### Matching a target formation energy within a set of crystals of space group R-3

Which of 10 crystals of space group R-3 has a formation energy of -2.07 eV/atom, within 0.03 eV/atom? Candidates were calculated one after another with r2SCAN in VASP.

The mean atomic mass of each candidate is already known and listed below.

| candidate | mean atomic mass (u) |
|---|---|
| MnSnO3 | 44.3 |
| LaPb2BiO6 | 85.8 |
| CaTiO3 | 27.2 |
| VNiO3 | 31.5 |
| CsAlC2O6 | 28.0 |
| VAgO3 | 41.4 |
| TlMo6Te8 | 120.1 |
| VCuO3 | 32.5 |
| CaMgC2O6 | 18.4 |
| VAuO3 | 59.2 |

Among crystals of space group R-3, a higher mean atomic mass has mostly gone with a higher formation energy in earlier results. The search was guided by this relation.

With CsAlC2O6 as the first candidate, the formation energy is -2.11 eV/atom. Next, VNiO3 was chosen for its higher mean atomic mass of 31.5 u, since the previous value was too low. It yields -2.06 eV/atom. No other candidates were needed, because this crystal meets the target of -2.07 eV/atom within the tolerance.